Which of the sheets that contain tantalum reaches a target work function

We search 10 sheets that contain tantalum for one with a work function of 5.53 eV within 0.04 eV, calculating the work function with PBE+D3(BJ) in GPAW for one candidate at a time. Earlier calculations provide the mean nearest-neighbour distance for every candidate, as the following table shows.

```
candidate	form	mean nearest-neighbour distance (Å)
TaBiSe2S2	single layer	2.552
TaW3S8	single layer	2.415
TaNbO4	2 layers	2.024
Ta2Se3S	2 layers	2.527
ZrHf2TaSe8	single layer	2.640
Zr3TaSe8	single layer	2.646
HfTaSe2S2	single layer	2.532
Ta3Br8	2 layers	2.627
Ta2WS6	single layer	2.433
TaNb2Se6	2 layers	2.563
```

We rely on earlier results for sheets that contain tantalum, in which a larger mean nearest-neighbour distance mostly accompanies a smaller work function, to select among the candidates. We start with TaW3S8, whose work function comes out at 5.68 eV. The value exceeds the target, and we choose Ta2Se3S, whose mean nearest-neighbour distance is larger at 2.527 Å. It gives 5.54 eV. This crystal meets the requirement, and no further candidates need checking.